We look for the biaxial strain in the (010) plane at which the strain normal to the plane of W3MoSe2S6 (Imm2) reaches 0.39 %, within 0.09 %, and answer this with LDA calculations in SIESTA 5.4.2. We restrict the search to -2, -1, +1 and +2 %, since the setup allows runs at these settings only.

The first run, at +1 %, gives -0.43 %.

The current value is too low, and a crystal that is stretched in a plane usually gets thinner across it. The next run therefore uses -1 % and returns 0.45 %. This falls within the tolerance, which completes the search in two runs.